We look for a crystal with a work function of 4.49 eV, within 0.05 eV, among 11 single layers. Candidates are calculated one at a time with PBE, using SIESTA 5.4.2. The following table gives the mean nearest-neighbour distance of the candidates, based on earlier calculations.

```json
[
  {"candidate": "NbCrS4", "mean nearest-neighbour distance (Å)": 2.408},
  {"candidate": "CoPd5Cl2", "mean nearest-neighbour distance (Å)": 2.629},
  {"candidate": "Ti3Se5S", "mean nearest-neighbour distance (Å)": 2.529},
  {"candidate": "VAlSe4", "mean nearest-neighbour distance (Å)": 2.526},
  {"candidate": "Cr3CoS4Br4", "mean nearest-neighbour distance (Å)": 2.382},
  {"candidate": "GaSb", "mean nearest-neighbour distance (Å)": 2.807},
  {"candidate": "CoPd5I2", "mean nearest-neighbour distance (Å)": 2.725},
  {"candidate": "CoPd5Br2", "mean nearest-neighbour distance (Å)": 2.700},
  {"candidate": "Ta2SeS3", "mean nearest-neighbour distance (Å)": 2.503},
  {"candidate": "MoSe2", "mean nearest-neighbour distance (Å)": 2.569},
  {"candidate": "FeI2", "mean nearest-neighbour distance (Å)": 2.835}
]
```

The selection is guided by a trend seen in earlier results for single layers: a larger mean nearest-neighbour distance mostly comes with a smaller work function.

The search begins with MoSe2. Its work function is 4.56 eV.

This is too high, so the next candidate has a larger mean nearest-neighbour distance: CoPd5Br2, whose mean nearest-neighbour distance is 2.700 Å. It gives 5.20 eV.

For CoPd5Br2, the value moved away from the target rather than toward it. The mean nearest-neighbour distance is therefore not all that counts, and the search goes on. Since the value is too high, the next choice is GaSb, with a larger mean nearest-neighbour distance of 2.807 Å. The result is 4.43 eV.

This is too low, so the next candidate has a smaller mean nearest-neighbour distance: CoPd5I2, whose mean nearest-neighbour distance is 2.725 Å. It gives 4.50 eV.

This is the crystal the search was looking for.